Task: among 11 crystals that contain sulfur, find one whose volume per atom is 16.20 Å³, within 0.60 Å³. The volume per atom comes from PBE+U calculations in VASP 6.6.1, done one at a time.

For each candidate, the mean atomic mass is already available:

```
candidate   structure  mean atomic mass (u)
Gd3ZnAlS7        P6_3                 65.71
GaCuSeS            Cc                 61.08
VAgS2O8          C2/m                 29.24
Na2FeS2O8        C2/c                 22.61
CrTlS2O8         P321                 37.37
Mn2SO4           Pnma                 29.42
EuHgSnS4         Pnn2                 85.64
RbK2GdS3        P2_13                 59.58
GdS         rock salt                 94.66
Gd3Si2S8Br       C2/c                 61.74
NiSO3F         P2_1/c                 26.29
```

The search relies on a trend seen in earlier results for crystals that contain sulfur. Those with a higher mean atomic mass mostly have a larger volume per atom. For a start, Na2FeS2O8 is taken. Its volume per atom is 12.81 Å³. Too low. The search moves to a higher mean atomic mass and takes CrTlS2O8 (37.37 u). Its result is 15.91 Å³. The result meets the target value 16.20 Å³. This crystal is the one sought, found after two runs.